# The band gap of crystals that contain sulfur and a search for a target value

The task: among 14 crystals that contain sulfur, find one whose band gap is 1.36 eV, within 0.07 eV. We run WC in GPAW 26.7.0 for one crystal at a time. We did not relax the structures with the same method. That step was done with r2SCAN. Each candidate comes with a known mean atomic mass, listed here:

```
candidate           mean atomic mass (u)
YTlS2 (R-3m)                       89.35
Pb4Te2SeS (Pmmm)                  149.38
Mg3CdSeS3 (Amm2)                   45.06
ZnCd2SeS2 (I-4m2)                  72.22
Ag2S3 (Fdd2)                       62.38
Zn3CdTeSeS2 (Cm)                   72.41
Hg2Pb3S5 (C2/m)                   118.31
Cd3TeSeS (P3m1)                    95.98
HgS (zinc blende)                 116.33
ScAgS2 (P3m1)                      54.24
Cu3AsS4 (P-43m)                    49.23
Ni2SeS (R3m)                       57.10
Ga2CdS4 (I-4)                      54.30
ScGeBiTe2S2 (Imm2)                 92.27
```

Earlier results for crystals that contain sulfur link the two properties the opposite way: a higher mean atomic mass mostly comes with a smaller band gap. This holds for crystals that contain sulfur, and we use it to guide the choice.

First up is Ag2S3, with a band gap of 0.85 eV. That is too low. So next we pick a crystal with a lower mean atomic mass: Mg3CdSeS3, at 45.06 u. It gives 1.84 eV. Draw a straight line through the last two results. It reaches the target near a mean atomic mass of 53.46 u. The closest remaining candidate is ScAgS2 (54.24 u), and it gives 1.40 eV. It meets the target within the tolerance. We have found our crystal.